The question addressed here is the pressure needed for the lattice parameter a of TiAl2Bi3O9 (P4/mmm) to reach 3.7824 Å within 0.0040 Å. It is answered by MACE-MPA-0 calculations run in MACE. Calculations are available only at 0, 4, 8 and 12 GPa.

The initial run is made at 0 GPa and gives 3.8585 Å. So far the value is too high. It is known that pressure usually shortens the lattice parameters. The next run accordingly used 4 GPa and obtained 3.8302 Å. A linear estimate from the last two runs places the target near 10.8 GPa. The closest setting that can be used is 12 GPa, and it yields 3.7807 Å. The value falls within the tolerance, which ends the search after three runs.